## Search over biaxial strain in the (001) plane for a target volume per atom in Zn2TeSe (P-4m2)

Calculations with PBEsol in GPAW were run to find the biaxial strain in the (001) plane that brings the volume per atom of Zn2TeSe (P-4m2) to 24.157 Å³, within 0.040 Å³. For this search, the permitted settings are -3.6, -2.4, -1.2 and 0 % and no others.

The first run, at 0 %, gives 24.967 Å³. Because stretching a crystal usually gives it more volume, a value that is too high calls for a move toward -2.4 %. The run there gives 24.441 Å³.

Drawing a straight line through the last two results puts the target near -3.7 %, so the next run is at -3.6 %. It gives 24.157 Å³. This lies within the tolerance, and the search ends here.